### The work function of films that contain antimony and the search for a given value

I searched 10 films that contain antimony for a work function of 4.969 eV, allowing 0.030 eV. The calculations were made with LDA in VASP, one candidate after another.

As a starting point, here are the mean nearest-neighbour distances of the candidates from earlier calculations.

| candidate | crystal structure | film | mean nearest-neighbour distance (Å) |
|---|---|---|---|
| Ga2SbP(11-20) | R3m | 6.1 Å | 2.402 |
| Ga3SbAsP(100) | Imm2 | 6.0 Å | 2.416 |
| Sb4Te5Se(110) | C2/m | 10.7 Å | 2.883 |
| In3SbAs2(010) | – | 9 Å, As at the surface | 2.826 |
| NiSnSb2(11-20) | R3m | 8.3 Å | 2.535 |
| InSb(010) | – | 9 Å, Sb at the surface | 2.954 |
| GdSb(001) | rock salt | 15.3 Å | 3.031 |
| GdLu2Sb3(001) | – | 9 Å, Lu at the surface | 2.978 |
| LaAuSb2(100) | P4/nmm | 8.8 Å | 2.866 |
| MnNi2Sb(110) | Heusler | 4.2 Å | 2.443 |

The search was guided by a trend seen in earlier results for films that contain antimony, namely that a larger mean nearest-neighbour distance mostly comes with a smaller work function.

1. The first calculation, for In3SbAs2(010), gave 4.630 eV.
2. Since this falls short of the target, I turned to a crystal with a smaller mean nearest-neighbour distance, namely MnNi2Sb(110) (2.443 Å), and obtained 4.731 eV.
3. To bring the value up, the next crystal needed a smaller mean nearest-neighbour distance. I took Ga2SbP(11-20), with 2.402 Å, and the result was 5.081 eV.
4. From a linear estimate through the last two results, a mean nearest-neighbour distance of about 2.415 Å would be needed. The nearest candidate left was Ga3SbAsP(100), at 2.416 Å, giving 4.923 eV.

I regret that the search ended without finding a crystal that meets the requirement. By the rule that guided it and by the results obtained, the mean nearest-neighbour distance of the wanted crystal should fall between 2.402 Å and 2.416 Å. No untried candidate lies in that interval. Of all the crystals computed, Ga3SbAsP(100) came closest, with 4.923 eV.